The question here is which share of Cd replaced by Mg brings the density of CdPbO2 (P4mm) to 7.59 g/cm³, within 0.10 g/cm³. We answer it with r2SCAN+rVV10 calculations in the unnamed code. Results can be obtained for 0, 33.3, 50, 83.3 and 100 % and nothing in between.

To begin with, a run at 83.3 % gives 6.57 g/cm³.

The value is below the target, and it is not yet clear which way the setting should change. At 100 % the result is 6.24 g/cm³.

Drawing a straight line through the last two results puts the target near 32 %. We take 33.3 %, the closest setting on offer, and get 7.61 g/cm³.

This meets the target of 7.59 g/cm³ within the tolerance, so no further runs are needed. In all, the search took three runs.

All of the runs mentioned so far are collected below, in the order they were done.

| share replaced (%) | density (g/cm³) |
|---|---|
| 83.3 | 6.57 |
| 100 | 6.24 |
| 33.3 | 7.61 |